**Adjustment of biaxial strain in the (111) plane to meet a volume per atom specification for Si5Ge3 (P-43m)**

This memo reports a search for the biaxial strain in the (111) plane at which Si5Ge3 (P-43m) has a volume per atom of 22.80 Å³, to within 0.06 Å³. All runs use GFN1-xTB in tblite. Only the following settings can be checked: -1.2, 0, +1.2 and +2.4 %.

The first run, at -1.2 %, gives 22.46 Å³. So far the value is too low, and stretching a crystal usually gives it more volume. On that basis 0 % is next. Outcome: 22.84 Å³. The result meets the target (22.80 Å³) within tolerance. Search complete.